The pressure giving a band gap of 1.091 eV ± 0.030 eV for NaAgS (Pnma) is sought. Runs are made with LAK in VASP. Relaxation of the structures had been done with PBE in advance. Calculations can be carried out at 0, 2, 4 and 8 GPa and at no other settings.

At 0 GPa, 0.577 eV is obtained. Since the first run, at the outermost setting, came out too low, the search is confined to the settings on one side of it. The next run, at 2 GPa, gave 0.942 eV. The value moved toward the target without reaching it. At 4 GPa, further along, 1.001 eV is obtained. By a straight line through the two latest results, the target lies at about 7.1 GPa. The run at 8 GPa, nearest to it, gives 1.106 eV. The value is within the tolerance, and the search was stopped here, after four runs.